Screening of films with (11-20) faces for a target minimum direct gap

The question is which of 10 films with (11-20) faces has a minimum direct gap of 2.43 eV, within 0.09 eV. The minimum direct gap is calculated for one candidate at a time with PBE in CP2K 2026.2. The following table lists the candidates together with their mean nearest-neighbour distance, taken from earlier calculations.

```json
[
  {"candidate": "KLuF4(11-20)", "crystal structure": "R-3m", "film": "3.9 Å", "mean nearest-neighbour distance (Å)": 2.2055},
  {"candidate": "K3Ca3Se2C3O7F3(11-20)", "crystal structure": "–", "film": "8 Å, Se at the surface", "mean nearest-neighbour distance (Å)": 1.8240},
  {"candidate": "ZnSnAsP(11-20)", "crystal structure": "R3m", "film": "4.1 Å", "mean nearest-neighbour distance (Å)": 2.4495},
  {"candidate": "SrCaAl4Si4(11-20)", "crystal structure": "–", "film": "8 Å, Ca at the surface", "mean nearest-neighbour distance (Å)": 2.5961},
  {"candidate": "Cd4AsPCl2(11-20)", "crystal structure": "–", "film": "9 Å, As at the surface", "mean nearest-neighbour distance (Å)": 2.5499},
  {"candidate": "GaInSbP(11-20)", "crystal structure": "R3m", "film": "6.4 Å", "mean nearest-neighbour distance (Å)": 2.5459},
  {"candidate": "Al2GaAs2P(11-20)", "crystal structure": "P3m1", "film": "7.9 Å", "mean nearest-neighbour distance (Å)": 2.4134},
  {"candidate": "CdZnS2(11-20)", "crystal structure": "R3m", "film": "6.0 Å", "mean nearest-neighbour distance (Å)": 2.3609},
  {"candidate": "SiGe2Pb(11-20)", "crystal structure": "P3m1", "film": "10.4 Å", "mean nearest-neighbour distance (Å)": 2.5115},
  {"candidate": "Y2Te2O(11-20)", "crystal structure": "P-6m2", "film": "6.0 Å", "mean nearest-neighbour distance (Å)": 2.6006}
]
```

Within films with (11-20) faces, those with a larger mean nearest-neighbour distance have in earlier results mostly shown a smaller minimum direct gap. The next candidate is chosen with this in mind. Starting with Al2GaAs2P(11-20), one obtains 1.49 eV. Being below the target, the result points to a crystal with a smaller mean nearest-neighbour distance. For KLuF4(11-20), with 2.2055 Å, the calculation gives 5.96 eV. By a linear estimate, the target corresponds to a mean nearest-neighbour distance of about 2.3697 Å. The candidate nearest to this, CdZnS2(11-20) at 2.3609 Å, yields 2.01 eV. For the target of 2.43 eV, the required mean nearest-neighbour distance lies between 2.2055 Å and 2.3609 Å, as follows from the results collected and the rule applied in the search. No untried candidate has a mean nearest-neighbour distance within these bounds, so the search closes with no match. The closest result was that of CdZnS2(11-20), 2.01 eV.